Goal: find one of 14 crystals of three elements with a volume per atom of 12.27 Å³, within 0.90 Å³. Candidates are calculated one by one with PBE+D3 in VASP. For all candidates, the mean atomic mass is known in advance:

```
candidate        mean atomic mass (u)
Ga3InS4 (P3m1)                     57
Cu6SnSb (Pmm2)                     78
AlB3N4 (P-6m2)                     14
Al2SeS (P-6m2)                     41
CdSnAs2 (I-42d)                    95
MgZn2O3 (P3m1)                     34
In2SeS (R3m)                       85
InAlSb2 (P-4m2)                    96
GaAlN2 (P3m1)                      31
Ga3InSe4 (P3m1)                    80
CdSiN2 (R3m)                       42
In6PN5 (P3m1)                      66
GaAlP2 (Pmc2_1)                    40
Ga3InTe4 (P3m1)                   104
```

The choice follows a trend seen in earlier results for crystals of three elements. When the mean atomic mass is higher, the volume per atom is mostly larger too.

The first candidate is In6PN5. Its volume per atom comes out as 17.24 Å³. Too high. We pick a candidate with a lower mean atomic mass, CdSiN2 (42 u). The result is 12.31 Å³. This is the one that was looked for. The search stops after two runs.